The task is to find, among 12 films with (100) faces that contain oxygen, the one with an ionisation energy of 5.952 eV within 0.100 eV. Calculations with HSE06 in the unnamed plane-wave code treat the candidates one by one. Each candidate already has a calculated mean nearest-neighbour distance from earlier work, listed here:

```
candidate	crystal structure	film	mean nearest-neighbour distance (Å)
Pb3O4(100)	Pbam	17.0 Å	2.200
LaZnPO(100)	P4/nmm	6.0 Å	2.322
ZnAlNO(100)	Pca2_1	11.0 Å	1.828
ZnGeO3(100)	Pnma	5.1 Å	1.846
SrO2(100)	Cmcm	10.3 Å	1.803
ScZrTaO6(100)	P4_2nm	9.6 Å	1.951
SrZnO2(100)	Pnma	8.7 Å	2.027
Ba2ZrO4(100)	I4/mmm	6.3 Å	2.228
Ga2O3(100)	Pbcn	3.7 Å	1.892
BaY2NiO5(100)	Immm	5.6 Å	2.162
Sr3SiO(100)	Pnma	3.5 Å	2.569
Sr2ZnCu2S2O2(100)	I4/mmm	6.0 Å	2.245
```

Earlier results for films with (100) faces that contain oxygen show that those with a larger mean nearest-neighbour distance mostly have a lower ionisation energy. This guides the choice of candidates.

Starting with Sr3SiO(100), the search obtains 2.650 eV. The result falls short of the target. The search moves to a smaller mean nearest-neighbour distance and takes BaY2NiO5(100) (2.162 Å), which gives 4.753 eV. The last two results, joined by a straight line, point to a mean nearest-neighbour distance of about 1.930 Å. ScZrTaO6(100) (1.951 Å) lies nearest and gives 8.780 eV. A linear estimate from the last two results places the target near a mean nearest-neighbour distance of 2.099 Å. The closest candidate left is SrZnO2(100), at 2.027 Å, which yields 5.929 eV. This crystal is the one the search looks for, so the search stops here.